### Effect of biaxial strain in the (001) plane on the in-plane stress of ZnCd2SeS2 (I-4m2)

To find the biaxial strain in the (001) plane that gives ZnCd2SeS2 (I-4m2) an in-plane stress of -0.48 GPa (within 0.06 GPa), we ran a series of LDA calculations in SIESTA. Only the settings -1, -0.5, +0.5 and +1 % can be used here, so any value in between has to be judged from these runs.

Run 1 is at +1 % and yields 0.54 GPa. At this point the result is too high. It is known that more stretching needs more tensile stress. Following that, the next run uses +0.5 %, and the value there is 0.28 GPa.

A straight line through the last two runs reaches the target at about -0.96 %. The nearest available setting is -1 %, which gives -0.59 GPa. The target is bracketed by -1 % and +0.5 %. A run at -0.5 %, in between, gives -0.29 GPa. The search ends without a match. Settings -1 % and -0.5 % are adjacent and bracket the target of -0.48 GPa, yet both miss the tolerance. Of the two, -1 % comes closest with -0.59 GPa. Interpolating linearly between them puts the target at roughly -0.82 %.